# The maximum zone-centre phonon frequency without LO shift of crystals of space group Pmm2: a search for a set value

We look for a maximum zone-centre phonon frequency without LO shift of 343.7 cm⁻¹, within 10.0 cm⁻¹, among 12 crystals of space group Pmm2. Each candidate is calculated separately. The method is PET-MAD-S 1.6, the program UPET 0.3.1. Earlier calculations give the volume per atom of each candidate. The table below lists them.

\begin{tabular}{lr}
\hline
candidate & volume per atom (Å³) \\
\hline
ZrTi2TaSi4 & 15.885 \\
Ti3Mo5N8 & 9.929 \\
Zr3Ag3Hg2 & 20.182 \\
GeSn2Pb & 33.882 \\
Ga2In2AsN3 & 15.873 \\
ZrTi2VSi4 & 15.336 \\
AlGa5As4P2 & 21.952 \\
NaLaAl2Ge2 & 23.710 \\
ZrTi2NbSi4 & 15.958 \\
AlInBiP & 28.500 \\
Si3SnC4 & 11.646 \\
GaIn3Sb3N & 27.545 \\
\hline
\end{tabular}

Earlier results for crystals of space group Pmm2 show a pattern. Those with a larger volume per atom mostly have a lower maximum zone-centre phonon frequency without LO shift. We use this to choose the next candidate.

We begin with NaLaAl2Ge2 and obtain 393.4 cm⁻¹. Too high. We need a larger volume per atom, so we take GaIn3Sb3N (27.545 Å³). It gives 346.2 cm⁻¹. So this is the crystal we were looking for.